The search is for one of 8 crystals of space group R3 that contain antimony with a Young's modulus of 76 GPa, give or take 5 GPa. Each candidate is calculated in turn with PET-OMat-S in UPET 0.3.1. The table below collects the mean nearest-neighbour distance of each candidate, taken from earlier calculations.

```
candidate       mean nearest-neighbour distance (Å)
SrMnFeSbO6                                   2.0415
Hf3Nb3SnSb                                   2.7976
MgTiSb2S6                                    2.4922
Zr3Nb3SnSb                                   2.8111
FeRuSb2O6                                    2.0513
CdFeCoSb2P6O24                               1.6145
Li2TaSbO6                                    1.9840
Pt4Bi3Sb5                                    2.7375
```

Earlier results for crystals of space group R3 that contain antimony offer a useful guide: those with a larger mean nearest-neighbour distance mostly have a lower Young's modulus.

The first candidate is CdFeCoSb2P6O24, with a Young's modulus of 110 GPa. The result is above the target, so we turn to a crystal with a larger mean nearest-neighbour distance, namely Li2TaSbO6 (1.9840 Å), which gives 256 GPa. The result for Li2TaSbO6 moved away from the target, against the rule of thumb, so the mean nearest-neighbour distance is not all that counts. The search goes on. To bring the value down, Zr3Nb3SnSb with a larger mean nearest-neighbour distance (2.8111 Å) is calculated next: 75 GPa. That matches the target of 76 GPa, so this crystal is the one the search was after.